**Locating a desired formation energy among crystals of three elements**

Calculations with PBE in Quantum ESPRESSO, performed for one candidate at a time, were used to find which of 15 crystals of three elements has a formation energy of −1.084 eV/atom, within 0.100 eV/atom.

Values of the mean nearest-neighbour distance from earlier calculations are available for all candidates and are collected in the table below.

| candidate | structure | mean nearest-neighbour distance (Å) |
|---|---|---|
| Na2PtH4 | I4/mmm | 1.903 |
| Sc5PN4 | I4/m | 2.204 |
| In2CO | P-6m2 | 2.253 |
| YAl8Ni4 | I4/mmm | 2.581 |
| Hf4CN | P2/c | 2.244 |
| Zr2InS3 | P-3m1 | 2.728 |
| Mg3SnO | Pm-3m | 2.377 |
| TaNi2Si | P4mm | 2.462 |
| LuVO4 | I4_1/a | 1.827 |
| LiZnP | half-Heusler | 2.488 |
| Li2CO3 | P6_3/mcm | 1.586 |
| HfNbO4 | P2_1/c | 2.059 |
| Al3Cu3Ru2 | P-6m2 | 2.461 |
| HfNb5N6 | Cmmm | 2.195 |
| ZrHfO4 | Cmmm | 2.107 |

Guided by earlier results for crystals of three elements, candidates were chosen on the basis that a larger mean nearest-neighbour distance mostly goes with a higher formation energy among them.

The first candidate, LuVO4, gives a formation energy of −3.011 eV/atom. Next, Mg3SnO was chosen for its larger mean nearest-neighbour distance of 2.377 Å, since the previous value was too low. It yields −1.029 eV/atom. This crystal is therefore the one sought, and the search ended after two runs.